Searching over share of F replaced by O for a target lattice parameter c in Ag2F (CdI2 type)

I looked for the share of F replaced by O at which Ag2F (CdI2 type) has a lattice parameter c of 4.994 Å, allowing 0.040 Å either way, and used SevenNet-l3i5 in SevenNet 0.13.0 for every run. Runs can be done at 0, 25, 50, 75 and 100 % and at no other setting.

I began with a run at 75 % and got 5.157 Å.

The result lies above the target, but one run says nothing about the direction, so I added a run at 25 %. That gave 5.522 Å.

A straight line through the last two runs reaches the target at about 97 %. The nearest setting available is 100 %, and it gave 4.997 Å.

Since this lies within the tolerance, no further runs were needed. The search took three runs in total.